Which of 10 crystals of space group I-42m had an effective electron mass of 1.3 mₑ, within 0.1 mₑ? The effective electron mass was calculated for one candidate at a time with PBEsol in VASP.

The minimum direct gap of the candidates had been calculated before, and the values appear in the table below.

| candidate | minimum direct gap (eV) |
|---|---|
| Na2CaSiO4 | 4.426 |
| Mg2AlCuSe4 | 1.380 |
| Mg2AlCuS4 | 2.072 |
| K2GaInSe4 | 1.960 |
| Rb2KVO8 | 1.293 |
| Mg2AlCuTe4 | 1.431 |
| Mg2GaAuS4 | 1.486 |
| Ca2AlAgTe4 | 1.725 |
| NaLaHf2O6 | 4.068 |
| In4AsP3 | 0.319 |

This rule held for crystals of space group I-42m in earlier results: those with a larger minimum direct gap mostly had a larger effective electron mass. It shaped the order of the search.

The search began with Mg2AlCuTe4, which gave 0.1 mₑ. Too low, and the search moved to a larger minimum direct gap, choosing Mg2AlCuS4 (2.072 eV), which gave 0.2 mₑ. That was too low, so the next candidate had a larger minimum direct gap: NaLaHf2O6, with 4.068 eV. It gave 1.3 mₑ. With that result, the search had found its crystal after three runs.